Locating a target Debye temperature among crystals of space group Pm-3m

The question here is which of 8 crystals of space group Pm-3m has a Debye temperature of 195 K, within 20 K. The Debye temperature is calculated with SevenNet-0 in SevenNet, one candidate at a time.

We already know the mean atomic mass of every candidate, as the table below shows.

| candidate | mean atomic mass (u) |
|---|---|
| Ga3InN4 | 47.50 |
| Ca3GeAs | 53.56 |
| Ta3VC4 | 80.23 |
| Nb3VC4 | 47.21 |
| Ti3TaC4 | 46.57 |
| Sr3InO | 78.74 |
| Mn4Co8PbSb3 | 78.98 |
| TaNb3C4 | 63.46 |

The choice is guided by a trend seen in earlier results for crystals of space group Pm-3m: a higher mean atomic mass mostly comes with a lower Debye temperature.

We begin with Ga3InN4, which gives 594 K. Since the result is too high, we move to Mn4Co8PbSb3, whose mean atomic mass of 78.98 u is higher. Its result is 208 K. This is the crystal that was sought, so the search ends here.